Target: a maximum zone-centre phonon frequency without LO shift of 308.0 cm⁻¹ for NiCu (R-3m), within 0.7 cm⁻¹. Parameter: pressure. Method: PBEsol in the unnamed code. Only the settings 0, 1.5, 3 and 4.5 GPa can be run.

The search starts at 0 GPa, with a result of 297.9 cm⁻¹. The first run used a setting at one end of the range, and its result was too low. Only settings on one side of it remain, so 3 GPa is run next. It gives 307.7 cm⁻¹. This is within the tolerance, and the search ends.